Calculations with WC, carried out in ABINIT, were used to determine the biaxial strain in the (001) plane at which the band gap of BaClF (P4/nmm) equals 5.357 eV within 0.006 eV. The crystal structures were relaxed beforehand with PBE. Calculations are available only at the following settings: 0, +0.8, +1.6 and +2.4 %.

The run at +1.6 %, the first of the series, gives 5.396 eV. This is above the target. Since one run does not show which direction to take, a second run is made at +2.4 %, giving 5.437 eV. A linear estimate from the last two results places the target near +0.84 %. The closest setting, +0.8 %, gives 5.357 eV. The search therefore ends, having required three runs in total.

The following table gives all runs described above, in the order in which they were made.

| strain (%) | band gap (eV) |
|---|---|
| 1.6 | 5.396 |
| 2.4 | 5.437 |
| 0.8 | 5.357 |